We want the band gap of Ag2SeO4 (Fddd) to be 1.562 eV, give or take 0.020 eV. The setting we change is the thickness of a film with (001) faces. Each run is an r2SCAN calculation in the unnamed code. Keep the available settings in mind. They are 6.3, 9.4, 12.5 and 15.7 Å, and nothing in between.

First run: at 12.5 Å, we get 1.140 eV. That is too low. One run does not tell us which way to go, so we try a second setting, 15.7 Å. It gives 1.082 eV. That step went the wrong way. So the next run is at 9.4 Å, on the other side. It gives 1.254 eV. The value moved toward the target, but not all the way. The next setting is 6.3 Å, further on. There we get 1.572 eV. This is close enough to the target of 1.562 eV, and we stop after four runs.

For reference, the table collects every run described so far. They appear in the order they were made.

<table>
<tr><th>thickness (Å)</th><th>band gap (eV)</th></tr>
<tr><td>12.5</td><td>1.140</td></tr>
<tr><td>15.7</td><td>1.082</td></tr>
<tr><td>9.4</td><td>1.254</td></tr>
<tr><td>6.3</td><td>1.572</td></tr>
</table>